### Which strain along [100] under uniaxial stress gives AgAu (P4/mmm) the right transverse strain

So, for AgAu (P4/mmm): which strain along [100] under uniaxial stress brings its transverse strain to −0.56 %, to within 0.10 %? We'll work it out with MACE-MPA-0, using MACE. We can only run it at -3, -1.5, +1.5 and +3 %, so those are the settings to pick from.

Our first run is at +3 %, and it comes out at −1.14 %. We know that a crystal that is stretched in one direction usually shrinks across it. With the current value too low, the sensible next step is −1.5 %, and that gives 0.56 %.

From a straight line through the last two runs, the target should be around +1.5 %. We run at +1.5 %, the nearest available setting, and get −0.57 %. So we're within the tolerance, and that ends the search.